Aim of these runs: find the biaxial strain in the (0001) plane at which the in-plane stress of Bi2S3 (R-3m) comes to -1.49 GPa within 0.10 GPa. Method: rev-vdW-DF2, program: VASP 6.6.1. My calculations are restricted to -1.5, -0.75, +0.75 and +1.5 %, so the answer has to come from those runs.

Starting point: +1.5 %, giving 1.37 GPa. The last result is too high, and more stretching needs more tensile stress. I therefore chose +0.75 % as the next setting. Result: 0.70 GPa. Taking the last two points as a straight line puts the target at roughly -1.70 %, so I go to -1.5 %, the nearest setting. It gives -1.50 GPa. That is inside the tolerance, and I need no further runs.